This search finds the pressure for which ZrO2 (fluorite) reaches a band gap of 5.14 eV, with a tolerance of 0.01 eV. Runs use HSE06 in VASP. Before the calculations, each structure was relaxed with PBEsol. The available settings are limited to 0, 4, 8, 12 and 16 GPa. No other values can be run.

The first run, at 8 GPa, gives 5.19 eV.

This is too high, and one run does not show which direction lowers it. A second run at 12 GPa gives 5.23 eV.

A linear estimate from the last two runs puts the target at about 3.0 GPa. The run at 4 GPa, the closest setting, gives 5.14 eV.

The target is met within the tolerance, which ends the search.